# Finding the pressure that gives SiO2 (P3_121) a target band gap

Here we search for the pressure that brings the band gap of SiO2 (P3_121) to 6.6 eV within 0.1 eV, using PBE in Quantum ESPRESSO. We can only run the calculation at the following settings: 0, 5, 10 and 20 GPa.

The starting run at 0 GPa comes out at 5.7 eV.

With the first run at one end of the range giving too low a value, the search can only continue toward the other end. The next step is 5 GPa, which yields 6.0 eV.

The direction was right, the step too short. At 20 GPa, further on, the result is 6.6 eV.

That is within the tolerance, and the search ends here.